The question is which share of Ga replaced by Al brings the lattice parameter b of Ga3Sb3As4P2 (Cm) to 4.0020 Å, within 0.0005 Å. Calculations with PBEsol in VASP 6.6.1 answer it. Runs are available only at 0, 33.3, 66.7 and 100 %.

Starting at 0 %, the calculation gives 3.9970 Å. The first run used the setting at one end of the range, and its value came out too low. That leaves only the settings on one side, so 66.7 % is tried next. It gives 4.0022 Å. The target was 4.0020 Å. This result is within tolerance, and the search stops here. Interpolation between runs puts exactly 4.0020 Å at about 64.1 %.